I want to find the biaxial strain in the (11-20) plane at which the minimum direct gap of BaCd2P2 (P-3m1) reaches 0.608 eV, within 0.010 eV, using WC calculations in Quantum ESPRESSO 7.5. All geometries come from an earlier relaxation with r2SCAN. The settings open to me are -3, -1.5, 0, +1.5 and +3 %, and nothing else.

At +1.5 % the result is 0.476 eV. That is too low, and one run does not tell me which way to go, so I made a second run at -1.5 %. It gives 0.649 eV. I picked 0 %, between -1.5 % and +1.5 %, because the target lies between their results. It gives 0.615 eV. Good enough: the result is within tolerance, and I made three runs in total. For exactly 0.608 eV, interpolation between runs gives a setting of about +0.08 %.